Finding the strain along [110] under uniaxial stress at which LiZnAs (half-Heusler) reaches a given transverse strain

The transverse strain of LiZnAs (half-Heusler) should reach -0.36 %, within 0.04 %. The strain along [110] under uniaxial stress needed for this is found from WC calculations in GPAW. Calculations are available only at the following settings: -2, -1, +1 and +2 %.

The first run, at +1 %, gives -0.19 %. The result is too high, and because a crystal that is stretched in one direction usually shrinks across it, the next setting is +2 %. It yields -0.39 %. The value falls inside the tolerance around the target, -0.36 %, and the search ends.